Calculations with PBEsol in VASP 6.6.1 were run for ScN (rock salt) to find the strain along [111] under uniaxial stress giving a transverse strain of -0.207 %, within 0.040 %. The available settings were -2, -1, +1 and +2 %, and no runs were made at other values.

At +2 %, the first calculation gave -0.347 %. The next setting followed from physics: a crystal that is stretched in one direction usually shrinks across it. As the value was too low, we ran -1 %, which gave 0.193 %. Drawing a straight line through the last two results gave about +1.2 % for the target. The run at +1 %, the nearest possible setting, gave -0.179 %. This met the requirement, and no further runs were made.